The aim is to find the pressure at which the lattice parameter c of H10C14SNO (P2_1/c) equals 16.499 Å to within 0.040 Å. Calculations were performed with r2SCAN+D3(BJ) in the unnamed code. Within this data set, the setting takes the values 0, 0.5, 1, 1.5 and 2 GPa only.

A first run was made at 0 GPa. It gives 17.285 Å. The result is too high. The side of the next step is fixed by the fact that pressure usually shortens the lattice parameters, and the run at 0.5 GPa gave 17.028 Å.

The last two results, connected by a straight line, meet the target at about 1.53 GPa. At 1.5 GPa, the closest available setting, the result is 16.641 Å. A straight line through the last two runs reaches the target at about 1.87 GPa. The nearest available setting is 2 GPa, which gives 16.478 Å. The deviation from the target of 16.499 Å is within the tolerance, and the search ends after four runs.

Table of all runs, in order of execution:

| pressure (GPa) | c (Å) |
|---|---|
| 0 | 17.285 |
| 0.5 | 17.028 |
| 1.5 | 16.641 |
| 2 | 16.478 |